At which share of Ga replaced by Al does the band gap of Ga8As7P (Cm) reach 1.587 eV? A deviation of 0.050 eV is allowed. The runs use PBE in CP2K. The settings at which a calculation may be performed are restricted to 0, 25, 62.5, 75 and 100 %.

A first calculation at 0 % gives 0.195 eV.

The first value was too low. It came from a setting at the end of the range. Every other setting lies on the same side. We try 62.5 % and get 1.197 eV.

A straight line through the last two runs reaches the target at about 87 %. The nearest available setting is 75 %. It gives 1.437 eV.

The direction was right. The step was too short. So 100 % is next, and it gives 1.573 eV.

The target is met within the tolerance. That ends the search after four runs.